The question is which of 14 crystals that contain aluminium has an effective electron mass of 0.542 mₑ, within 0.020 mₑ. The effective electron mass is calculated with LDA in SIESTA 5.4.2, one candidate at a time. The geometries are taken from an earlier relaxation carried out with r2SCAN. Values of the band gap from earlier calculations are available for all candidates and are shown below.

```
candidate             band gap (eV)
MgAl2O4 (spinel)                5.4
GaAlN2 (Cm)                     3.1
Al5Ga3In4As6P6 (P1)             0.6
AlGa6As5P2 (R3m)                0.7
AlGaInP3 (P6_3mc)               0.9
Al4CdAs4Te (R3m)                0.6
BaAl2B2O7 (R32)                 4.6
AlGaIn2O6 (Cm)                  1.8
ScAlInN3 (P3m1)                 1.1
Al3Ga2As5 (R3m)                 1.0
SrAl2B2O7 (R32)                 4.6
Zn4AlInO7 (P6_3/mmc)            1.4
Al4CdAs4Se (R3m)                1.5
Sc2Al3BN6 (Cm)                  2.8
```

The choice is guided by earlier results for crystals that contain aluminium, in which the band gap and the effective electron mass mostly rise together.

The crystal Al4CdAs4Te comes first, and its effective electron mass turns out to be 0.089 mₑ.

The value is too low, which points to a larger band gap. The next choice, GaAlN2 at 3.1 eV, yields 0.249 mₑ.

That is too low, so a crystal with a larger band gap is chosen next: BaAl2B2O7, whose band gap is 4.6 eV. It gives 0.539 mₑ.

The result lies within the allowed deviation from the target, and this crystal ends the search.